Goal: find the biaxial strain in the (001) plane at which the band gap of Mg4SiSnO8 (F-43m) reaches 2.741 eV, within 0.020 eV. Calculated with PBE in ABINIT 10.8.3. The available settings are -1.5, 0, +1.5 and +3 %. Nothing in between can be run.

Initial setting 0 %. Got 3.002 eV. Value too high so far. Direction unknown, so tried +1.5 %. Got 2.870 eV. From a straight line through the last two results: about +3.0 %. Nearest setting, +3 %, gives 2.732 eV. Close enough to 2.741 eV. Search done after three runs.